The task is to find, among 15 crystals that contain selenium, a crystal with a minimum direct gap of 1.89 eV within 0.05 eV. We calculate one candidate after another with r2SCAN+rVV10, using VASP. For the geometry, we rely on a prior relaxation with PBE.

The table below lists the known mean atomic mass of each candidate.

```
candidate           mean atomic mass (u)
Zn2TeSe (P3m1)                     84.33
Cd2HgTe2Se (P3m1)                 126.60
Zn4TeSe2S (P3m1)                   72.39
Zr2SeO3 (Pmm2)                     51.57
SrTiCu2Se4 (Ama2)                  72.31
NaMn2InSe4 (I-42m)                 70.45
Zn4CdSe5 (I-4m2)                   76.88
Ge5SnTe4Se2 (Cm)                   95.85
SrCu2SnSe4 (Ama2)                  81.16
Ga2CdSe4 (I-4)                     81.11
ZnCdTeSe (P3m1)                    96.09
Pb4Te2SeS (P2/m)                  149.38
Li6Hf2Se7 (C2/c)                   63.43
ZnCd2Te2Se (P3m1)                 104.06
CdSnSe2 (R-3m)                     97.27
```

For crystals that contain selenium, earlier results link a higher mean atomic mass to a smaller minimum direct gap in most cases, and this guides the choice.

The search opens with Ge5SnTe4Se2, which gives 0.71 eV. The value falls short of the target. We therefore try Zr2SeO3, which has a lower mean atomic mass of 51.57 u, and obtain 1.93 eV. That is close enough to 1.89 eV, and the search ends with this crystal.